NbAlO4 (C2/m): finding the strain along [001] under uniaxial stress that gives the wanted uniaxial stress

For NbAlO4 (C2/m), which strain along [001] under uniaxial stress gives a uniaxial stress of −0.91 GPa? A result within 0.20 GPa counts. We find out with CHGNet 0.3.0 in the chgnet package. Keep the available settings in mind. They are -1, -0.5, +0.5 and +1 %, and nothing in between.

The first try is at +1 %, and it gives 1.98 GPa.

With the value too high, we look to what we know: more stretching needs more tensile stress. This points to −0.5 %, which gives −0.98 GPa.

That is within the tolerance, so the search stops here.

For exactly −0.91 GPa, we would need about −0.465 %, by interpolation between the runs.